At which biaxial strain in the (001) plane does the volume per atom of Hf2Ge (I4/mcm) reach 18.151 Å³, within 0.060 Å³? Calculations with PBEsol in the unnamed plane-wave code answer this. Results can be obtained at -2.4, -1.2, 0, +1.2 and +2.4 % only.

At 0 %, the first calculation gives 18.780 Å³.

So far the value is too high. It is known that stretching a crystal usually gives it more volume. This points to -2.4 % as the next setting. The result is 18.165 Å³.

This meets the target of 18.151 Å³. The search took two runs.